Among 11 crystals that contain barium, we look for a minimum direct gap of 2.68 eV, allowing 0.09 eV. Candidates are calculated one after another with rVV10 in VASP. The candidates and their known mean atomic mass are as follows.

```json
[
  {"candidate": "BaI2", "structure": "R-3m", "mean atomic mass (u)": 130.38},
  {"candidate": "BaSiO3", "structure": "cubic perovskite", "mean atomic mass (u)": 42.68},
  {"candidate": "BaMoGeO6", "structure": "P312", "mean atomic mass (u)": 44.66},
  {"candidate": "Ba2NbBiO6", "structure": "Pmm2", "mean atomic mass (u)": 67.25},
  {"candidate": "BaTiO3", "structure": "cubic perovskite", "mean atomic mass (u)": 46.64},
  {"candidate": "Ba2TaBiO6", "structure": "Pmm2", "mean atomic mass (u)": 76.06},
  {"candidate": "BaSnBr4", "structure": "P4/nmm", "mean atomic mass (u)": 95.94},
  {"candidate": "BaIBr", "structure": "half-Heusler", "mean atomic mass (u)": 114.71},
  {"candidate": "BaSnO2", "structure": "P4mm", "mean atomic mass (u)": 72.01},
  {"candidate": "BaSnO2", "structure": "Cmc2_1", "mean atomic mass (u)": 72.01},
  {"candidate": "BaSnO3", "structure": "cubic perovskite", "mean atomic mass (u)": 60.81}
]
```

We are guided by a trend from earlier results for crystals that contain barium: a higher mean atomic mass mostly comes with a larger minimum direct gap.

1. The first result, for BaIBr, is 3.79 eV.
2. The value is above the target. The next candidate should have a lower mean atomic mass. Ba2TaBiO6 has 76.06 u, and it gives 2.27 eV.
3. The last two results point, on a straight line, to a mean atomic mass of about 86.49 u. The nearest remaining crystal is BaSnBr4, with 95.94 u, giving 2.62 eV.

This is the crystal we were after, which completes the search.